**Finding the number of layers that gives MoS2 (P6_3/mmc) the wanted ionisation energy**

Our goal here: an ionisation energy of 5.654 eV for MoS2 (P6_3/mmc), within 0.040 eV, by choosing the right number of layers. All runs are done with rSCAN in VASP. Before running these calculations, we relaxed all structures with PBE+D3(BJ). You can pick from 1, 2, 3 and 5 layers, and no other settings are possible for the runs.

The first run, at 3 layers, gives 5.550 eV. Since the value is too low and one run gives no direction, we try 1 layer next, which gives 6.171 eV.

Since the target falls between the runs at 1 layer and 3 layers, the next run is at 2 layers, between the two. The result is 5.662 eV. This is within the tolerance of the target, so the search stops here.